For 8 crystals that contain arsenic, the density is computed candidate by candidate with PET-OMat-S in UPET until one reaches 4.958 g/cm³ within 0.050 g/cm³.

The candidates and their known mean atomic mass:

\begin{tabular}{lrr}
\hline
candidate & structure & mean atomic mass (u) \\
\hline
CaAlAgAs2 & Pmmm & 65.0 \\
GaIn3As2P2 & R3m & 78.2 \\
Al2InAs3 & Imm2 & 65.6 \\
AlIn3As4 & Pm & 83.9 \\
Ga3AlAs4 & P-43m & 67.0 \\
GaIn5Sb5As & Cm & 110.6 \\
Al4SbAs3 & P-43m & 56.8 \\
Al3SbAsP & Imm2 & 51.4 \\
\hline
\end{tabular}

Previous results for crystals that contain arsenic establish a tendency for the density to be higher where the mean atomic mass is higher. The search makes use of this.

The first candidate, CaAlAgAs2, gives a density of 3.887 g/cm³. The result is too low. Next is a crystal with a higher mean atomic mass: AlIn3As4, with 83.9 u. It gives 4.978 g/cm³. AlIn3As4 meets the target with 4.978 g/cm³ (target 4.958 g/cm³), after two runs.